## Finding the biaxial strain in the (0001) plane that gives AlGaIn2O6 (P-6m2) the wanted minimum direct gap

Calculations with GPAW at the PBE0@PBE level are employed to determine the biaxial strain in the (0001) plane at which the minimum direct gap of AlGaIn2O6 (P-6m2) equals 4.240 eV within 0.010 eV. The structures had been optimised beforehand with PBE, a different method from that of the present calculations. Because runs can be performed only at -2.25, -1.5, -0.75 and 0 %, the discussion that follows is confined to these settings.

The first run, at 0 %, gives 4.175 eV.

A value that is too low at the very end of the range leaves only the settings on one side to be tried, and the search accordingly moved to -0.75 %, where the result was 4.242 eV. As this result falls within the tolerance around the target of 4.240 eV, the search stopped at this point.